At which share of O replaced by N does HfGeO4 (Cmmm) have a lattice parameter c of 3.0825 Å, within 0.0020 Å? The calculations below, done with PBE in VASP 6.6.1, answer this. Settings other than 0, 3.12, 6.25 and 12.5 % cannot be run.

The first setting is 12.5 %. The result is 3.1085 Å. With the first run at the limit of the range giving a value that was too high, every remaining setting lies on one side of it. Next in line was 6.25 %, which gave 3.0913 Å. A straight line through the last two runs reaches the target at about 3.1 %. The nearest available setting is 3.12 %, which gives 3.0817 Å. This lies within the tolerance of the target, which ends the search.

Below is each run mentioned so far, in the sequence in which it was carried out.

| share replaced (%) | c (Å) |
|---|---|
| 12.5 | 3.1085 |
| 6.25 | 3.0913 |
| 3.12 | 3.0817 |